This search aims to find the biaxial strain in the (001) plane at which YNiSb (half-Heusler) attains a density of 6.863 g/cm³, to within 0.020 g/cm³, using PET-OMAD-S calculations in UPET 0.3.1. Runs were possible at 0, +1.2, +2.4 and +3.6 % and at no other settings, which limits the question to these points.

We begin at 0 %, which yields 7.254 g/cm³. The value so far was too high. Because stretching a crystal usually lowers its density, the next run used +2.4 %, which gave 6.990 g/cm³. A straight line through the last two runs reaches the target at about +3.6 %. The nearest available setting is +3.6 %, which gives 6.863 g/cm³. That is close enough to the target of 6.863 g/cm³, and the search is complete after three runs.